# Screening crystals of space group I-4m2 that contain phosphorus by their lattice thermal conductivity at 300 K

Which of 11 crystals of space group I-4m2 that contain phosphorus has a lattice thermal conductivity at 300 K of 18.1 W/(m K), within 2.0 W/(m K)? To find out, the lattice thermal conductivity at 300 K is calculated for one candidate at a time with PBEsol in VASP.

The table below lists, for each candidate, the Debye temperature obtained in earlier calculations.

```
candidate  elastic Debye temperature (K)
GaIn2AsP2                          301.5
AlGa2AsP2                          412.1
AlGa2As2P                          376.8
Al2GaP3                            489.4
B3PN2                             1450.6
GaB2P3                             718.5
AlIn2P3                            342.7
AlIn2AsP2                          313.7
Ga3As2P                            361.6
Ga2InAsP2                          344.7
Ga3P2N                             464.8
```

For crystals of space group I-4m2 that contain phosphorus, earlier results suggest that the Debye temperature and the lattice thermal conductivity at 300 K tend to rise together: a higher Debye temperature mostly comes with a higher lattice thermal conductivity at 300 K. This guides the choice of candidates.

The search begins with AlIn2P3, which yields 30.2 W/(m K). That result is too high, so a crystal with a lower Debye temperature comes next: GaIn2AsP2, whose Debye temperature is 301.5 K. It gives 18.5 W/(m K). With that, the search is over, since this crystal matches the target within the tolerance after two runs.